# Locating a given lattice thermal conductivity at 300 K among crystals of two elements

Out of 10 crystals of two elements, the search looks for one with a lattice thermal conductivity at 300 K of 16 W/(m K) ± 3 W/(m K). Each candidate is calculated in turn with PBEsol in Quantum ESPRESSO 7.5.

The table below lists, for each candidate, the transverse speed of sound obtained in earlier calculations.

| candidate | transverse speed of sound (km/s) |
|---|---|
| MgF2 (rutile) | 4.01 |
| RuAs2 (Pnnm) | 3.70 |
| BaS (rock salt) | 2.43 |
| AlP (wurtzite) | 4.34 |
| Rb2Se (antifluorite) | 1.46 |
| K2Se (antifluorite) | 1.92 |
| CaSe (rock salt) | 2.99 |
| BSb (zinc blende) | 3.74 |
| ZnSe (wurtzite) | 2.28 |
| K2O (antifluorite) | 2.42 |

Earlier results for crystals of two elements show that those with a higher transverse speed of sound mostly have a higher lattice thermal conductivity at 300 K. This guides the choice of the next candidate. The first candidate is AlP, with a lattice thermal conductivity at 300 K of 78 W/(m K). As the result exceeds the target, the next candidate should have a lower transverse speed of sound. BSb, with 3.74 km/s, yields 361 W/(m K). Contrary to the tendency assumed, BSb gives a result further from the target. Other factors besides the transverse speed of sound evidently play a part. To bring the result down, a crystal with a lower transverse speed of sound is chosen, namely Rb2Se at 1.46 km/s, and it yields 2 W/(m K). This result is too low. A crystal with a higher transverse speed of sound is therefore next. This is K2Se, with a transverse speed of sound of 1.92 km/s. It gives 3 W/(m K). Since the result is below target, ZnSe is chosen for its higher transverse speed of sound of 2.28 km/s. It gives 17 W/(m K). The result is close enough to 16 W/(m K), so this is the crystal that was looked for. The search took five runs.